### Finding the biaxial strain in the (001) plane for a target volume per atom in LuIn3 (Cu3Au type)

Calculations with PBEsol in VASP are used to find a suitable biaxial strain in the (001) plane for LuIn3 (Cu3Au type). The target is a volume per atom of 22.656 Å³. The tolerance is 0.070 Å³. Calculations are restricted to the settings -3.6, -2.4, -1.2 and 0 %.

The search starts at -2.4 %. The result is 22.459 Å³.

The value so far is too low. Since stretching a crystal usually gives it more volume, the next setting is taken from the side this points to. That setting is -1.2 %. It gives 22.822 Å³.

The results for the neighbouring settings -2.4 % and -1.2 % enclose the target of 22.656 Å³. Both lie outside the tolerance. The workflow reports -1.2 % as the closest, with 22.822 Å³. A straight line through the two results crosses the target at about -1.7 %.